Which of 14 crystals of space group Pmm2 that contain nitrogen has a band gap of 1.95 eV, within 0.07 eV? The band gap is calculated for one candidate at a time with PBE+D3(BJ) in GPAW.

The following values of volume per atom come from earlier calculations on the candidates.

\begin{tabular}{lr}
\hline
candidate & volume per atom (Å³) \\
\hline
Ti2BrN2Cl & 17.3 \\
ScB3N4 & 9.9 \\
GaSbAsN & 19.3 \\
ZrTiBr2N2 & 19.7 \\
Al4As2PN & 19.9 \\
HfTiN2Cl2 & 17.9 \\
InB3AsN3 & 18.3 \\
ZrHfBr2N2 & 21.2 \\
TiSnN2Cl2 & 18.0 \\
Zr2BrN2Cl & 20.4 \\
HfTiBr2N2 & 19.6 \\
ZrTiN2Cl2 & 18.0 \\
InB3N4 & 11.0 \\
B4As2PN & 14.7 \\
\hline
\end{tabular}

The choice of candidates is guided by a trend seen in earlier results for crystals of space group Pmm2 that contain nitrogen: where the volume per atom is larger, the band gap is mostly larger as well.

We start with Al4As2PN. Its band gap comes out as 0.00 eV. The value is too low. We move to a larger volume per atom and take ZrHfBr2N2 (21.2 Å³), which gives 1.93 eV. The result for ZrHfBr2N2, 1.93 eV, meets the target, and the search ends there after two runs.